## Tuning the band gap of GaAlP2 (P3m1) by strain along [0001] under uniaxial stress

This search finds the strain along [0001] under uniaxial stress that brings the band gap of GaAlP2 (P3m1) to 1.317 eV, with a tolerance of 0.010 eV. All runs were done with PBEsol in ABINIT 10.8.3. Keep in mind that the geometries come from an earlier relaxation with LDA. For this question, the choice is limited to -1.5, 0, +1.5 and +3 %, since those are the only settings at which runs are possible.

Run 1 is at +3 % and yields 1.233 eV. Starting from an extreme setting, the first result was too low. Settings on that side are exhausted by definition, so we move inward to 0 %. The result there is 1.391 eV.

A linear estimate from the last two runs puts the target near +1.4 %. We run at +1.5 %, the closest available setting, and get 1.317 eV. This is acceptably close to the target of 1.317 eV, so the search is complete.

The runs described above are listed here in the order in which they were carried out.

| strain (%) | band gap (eV) |
|---|---|
| 3 | 1.233 |
| 0 | 1.391 |
| 1.5 | 1.317 |